At which biaxial strain in the (0001) plane does the density of BiSe (P-3m1) reach 8.435 g/cm³, within 0.007 g/cm³? Calculations with LDA in CP2K answer the question. Calculations are available only at 0, +0.5, +1 and +1.5 %.

The calculation at 0 %, the first in the series, gives 8.455 g/cm³. The value found up to this point is too high. Stretching a crystal usually lowers its density, so the search moves to +0.5 %, where the result is 8.420 g/cm³. No available setting meets the target of 8.435 g/cm³. Its value lies between the results for the neighbouring settings 0 % and +0.5 %, but both miss the tolerance. The nearest is +0.5 %, at 8.420 g/cm³, and a linear interpolation places the target at about +0.29 %.